We search for the biaxial strain in the (111) plane that brings the mean nearest-neighbour distance of ZnS (zinc blende) to 2.3364 Å. The tolerance is 0.0005 Å. All runs use r2SCAN in VASP. Runs are possible only at -0.5, 0, +0.5 and +1 %.

We start at 0 %. The result is 2.3325 Å. The value so far is too low. We know that stretching a crystal usually moves its atoms apart. This points to +0.5 % as the next setting. It gives 2.3346 Å. By a linear estimate, the target lies at about +0.93 %. The next run is at +1 %, the nearest available setting. It yields 2.3364 Å. This is close enough to the target of 2.3364 Å. The search is complete.